## Biaxial strain in its plane required for a given work function in TaMoS4 (single layer)

Task: find the biaxial strain in its plane at which TaMoS4 (single layer) has a work function of 6.086 eV (tolerance 0.007 eV). Calculations are run with PBEsol in VASP. The calculations used structures previously relaxed with PBE. The available settings are limited to 0, +1.5, +3 and +4.5 %.

At +1.5 %, 6.040 eV is obtained. Too low, but one run does not show which way to go. At 0 %, 5.992 eV is obtained.

By a straight line through the two latest results, the target lies at about +2.9 %. The run at +3 %, nearest to it, gives 6.090 eV. The value is within the tolerance, and the search was stopped here, after three runs.